# Searching crystals of space group Pm that contain platinum for a given shear modulus

The task is to find a crystal with a shear modulus of 52 GPa, within 1 GPa, among 10 crystals of space group Pm that contain platinum. Each candidate is calculated separately with SevenNet-0 in SevenNet. For each candidate, the volume per atom is already known from previous calculations. The table below shows these values.

```
candidate	volume per atom (Å³)
Fe2Co3Ni6Pt	11.329
Fe6Co2Ni3Pt	11.765
NiPtIr2Ge4	15.677
Ni6Pt2Si7Ge	13.173
PtIrSiGe	15.818
NiPt2IrSi4	14.425
CoPtIr2Si4	13.852
CoPdPt2Si4	14.375
CoPtRu2Si4	13.502
Co3Ni4PtSi4	11.372
```

Among crystals of space group Pm that contain platinum, a larger volume per atom has in earlier results mostly gone together with a lower shear modulus. The search draws on this tendency.

The first candidate is NiPtIr2Ge4. Its shear modulus comes out as 30 GPa.

This is too low, so a crystal with a smaller volume per atom comes next. It is Fe6Co2Ni3Pt, with a volume per atom of 11.765 Å³, and it gives 52 GPa.

With this result the target is met within the tolerance. This crystal is the answer, and the search took two runs.